Which of 11 nitrogen-doped crystals has a substitution energy of 5.608 eV, within 0.200 eV? The substitution energy is calculated with r2SCAN in the unnamed plane-wave code, one candidate at a time.

For each candidate, the change in volume per atom from earlier calculations is:

| candidate | crystal structure | defect | change in volume (%) |
|---|---|---|---|
| CdGeP2 | I-42d | N-doped, cell of 32 atoms | −3.2 |
| Zn2BiSbO6 | R-3 | N-doped, cell of 30 atoms | −1.4 |
| SnO2 | P4_2/mnm | N-doped, cell of 48 atoms | 0.5 |
| Cd3SeS2 | P-3m1 | N-doped, cell of 24 atoms | −2.5 |
| La2Si2O7 | P2_1/m | N-doped, cell of 44 atoms | 0.9 |
| YPO4 | I4_1/amd | N-doped, cell of 36 atoms | 0.7 |
| Zn6Se5S | P3m1 | N-doped, cell of 48 atoms | −2.0 |
| SrCuO2 | P4/mmm | N-doped, cell of 32 atoms | 0.5 |
| Sc2C | CdI2 type | N-doped, cell of 27 atoms | −1.4 |
| Sr2TaGaO6 | I4/m | N-doped, cell of 30 atoms | 0.8 |
| Mg2CdO3 | P-3m1 | N-doped, cell of 24 atoms | 0.8 |

For nitrogen-doped crystals, earlier results link a larger change in volume per atom to a higher substitution energy in most cases. The choice follows this rule. The first candidate is N-doped Zn2BiSbO6, with a substitution energy of 4.491 eV. The result lies below the target, so N-doped SnO2 is tried next, as its change in volume per atom is larger (0.5 %). It gives 4.586 eV. The value falls short of the target, so the next candidate has a larger change in volume per atom. N-doped La2Si2O7, at 0.9 %, gives 5.524 eV. The result is within the tolerance. This crystal is the one sought, found after three runs.